This search targets a mean nearest-neighbour distance of 4.0704 Å (within 0.0100 Å) for Sr (bcc) by varying the share of Sr replaced by Ba. All runs use PBEsol in VASP. Calculations were feasible at 0, 25, 50, 75 and 100 % and at no other setting.

My first run, at 100 %, gives 4.2271 Å. My first result, obtained at one limit of the settings, exceeded the target. With only one direction left to explore, I ran 75 % next and obtained 4.1824 Å. I continue in the same direction to 50 %, as the previous step was too short. It gives 4.1492 Å. Since the previous step went the right way but not far enough, the next run is at 25 %. The result is 4.0984 Å. Drawing a straight line through the two most recent results, I place the target at about 11 %. The calculation at 0 %, the closest setting available, yields 4.0454 Å. I end this search without a suitable setting. The target of 4.0704 Å falls between the results of the neighbouring settings 0 % and 25 %, and both lie outside the tolerance. The better of them is 0 %, giving 4.0454 Å. A straight-line estimate between them puts the target near 12 %.